Search over share of O replaced by S for a target lattice parameter b in MgAl2O4 (Cmcm)

The following runs, performed with PBEsol in the unnamed code, seek the share of O replaced by S that brings the lattice parameter b of MgAl2O4 (Cmcm) to 9.2672 Å, with a tolerance of 0.0200 Å. Calculations are available only at the following settings: 0, 2.5, 4.17 and 6.25 %.

A first calculation at 0 % returns 9.1943 Å.
At the extreme setting used first, the value was too low. This leaves only the settings on one side to be tried. The run at 4.17 % gives 9.3762 Å.
The straight line defined by the last two runs meets the target at approximately 1.7 %. The next run is therefore made at 2.5 %, the nearest available setting, giving 9.3075 Å.
The search ends without a setting that satisfies the tolerance. The results for 0 % and 2.5 %, which are adjacent among the available settings, bracket the target of 9.2672 Å, yet both fall outside the tolerance. The nearest result is 9.3075 Å, at 2.5 %. A straight line between the two points meets the target at approximately 1.6 %.

For reference, all runs are summarised below in chronological order.

```
share replaced (%)   b (Å)
0                   9.1943
4.17                9.3762
2.5                 9.3075
```